Sought here is the biaxial strain in the (100) plane that gives V2Mn2O7 (C2/m) a mean nearest-neighbour distance of 1.7929 Å within 0.0010 Å. The values come from r2SCAN in GPAW 26.7.0. Runs are possible only at 0, +1, +2 and +3 %.

The search begins at 0 %, with a result of 1.7912 Å. Next is +2 %, chosen because stretching a crystal usually moves its atoms apart and the value so far is too low. It gives 1.8010 Å. The target lies between the results at 0 % and +2 %, so +1 % is next. It gives 1.7960 Å. Closest to the target of 1.7929 Å is 0 %, at 1.7912 Å, but it still lies outside the tolerance, as does the other neighbouring setting. The two settings, 0 % and +1 %, bracket the target. A straight line between their results meets it at about +0.4 %.